This search concerns SrTe (rock salt). We want the share of Te replaced by S at which its electronic permittivity is 6.20, within 0.07. All runs use PBEsol in the unnamed plane-wave code. The available settings are 0, 25, 50, 75 and 100 %. No other values can be used.

The search starts at 25 %, with a result of 5.91. Too low. With only one run, the direction is unknown. So we try 75 % next and get 5.23.

A linear estimate from the last two runs gives about 4 %. The nearest setting available is 0 %. There we get 6.21. This is close enough to 6.20. We stop after three runs.